At which share of Ge replaced by Si does the maximum zone-centre vibration frequency of Ge (diamond) come to 389 cm⁻¹, within 10 cm⁻¹? We find out with PBEsol in VASP 6.6.1. We can run the calculation only at 0, 37.5, 62.5, 75 and 100 %.

Run one uses 75 % and yields 484 cm⁻¹. The result lies too high. A single run cannot show the trend. We test 37.5 % and get 395 cm⁻¹. This is close enough. We end the search here.